### On the pressure needed for a given density in GaCuSe2 (I-42d)

The question here is the pressure at which GaCuSe2 (I-42d) attains a density of 5.59 g/cm³, within 0.02 g/cm³, and it is answered by calculations with PBE in the unnamed plane-wave code. Runs could be performed at 0, 1, 2, 3 and 4 GPa and at no other settings.

A first calculation at 1 GPa gives 5.43 g/cm³.

Here the value was too low, and pressure raises the density. The next setting chosen on that basis was 2 GPa, giving 5.51 g/cm³.

The last two runs, joined by a straight line, point to about 3.0 GPa. The closest available setting, 3 GPa, gives 5.58 g/cm³.

That result is within the tolerance, and no further runs were needed.